To identify which of 8 sheets that contain yttrium has an ionisation energy of 5.7 eV, within 0.1 eV, candidates are calculated singly with PBE+D3(BJ) in GPAW. The table lists the band gap of the candidates, as obtained in earlier calculations.

<table>
<tr><th>candidate</th><th>form</th><th>band gap (eV)</th></tr>
<tr><td>YSbI6</td><td>2 layers</td><td>2.7</td></tr>
<tr><td>YBiI6</td><td>2 layers</td><td>3.0</td></tr>
<tr><td>Y2Te2Se</td><td>parallel, Te over Te</td><td>0.7</td></tr>
<tr><td>YIO</td><td>3 layers</td><td>3.5</td></tr>
<tr><td>YScCl6</td><td>single layer</td><td>4.2</td></tr>
<tr><td>YCl3</td><td>2 layers</td><td>4.8</td></tr>
<tr><td>Y2Se3</td><td>2 layers</td><td>1.8</td></tr>
<tr><td>YBr3</td><td>single layer</td><td>4.1</td></tr>
</table>

Earlier results for sheets that contain yttrium show that a larger band gap mostly comes with a higher ionisation energy. This trend guides the choice of candidates.

The first candidate is YCl3, with a calculated ionisation energy of 8.3 eV. Too high. Moving to a smaller band gap, the next candidate is Y2Se3 (1.8 eV), with a result of 6.5 eV. Since the value exceeds the target, a crystal with a smaller band gap is chosen next. This is Y2Te2Se, at 0.7 eV, which gives 5.7 eV. The search ends here, since this crystal meets the target within the tolerance.